This section traces a search for the strain along [0001] under uniaxial stress at which the volume per atom of GaIn2AsN2 (P3m1) equals 18.44 Å³, within 0.02 Å³, based on PBE calculations performed in VASP 6.6.1. It should be kept in mind that the calculations were restricted to -2, -1, 0, +1 and +2 %.

Starting at 0 %, the result is 18.35 Å³.

The current value is too low, and the physics offers a clear guide here: stretching a crystal usually gives it more volume. Following this, the search turns to +2 %, where the value is 18.53 Å³.

From a linear estimate based on the last two runs, the target should lie near +1.0 %. A run at the nearest available setting, +1 %, gives 18.44 Å³.

The value falls within the tolerance, and the search stops here, having used three runs.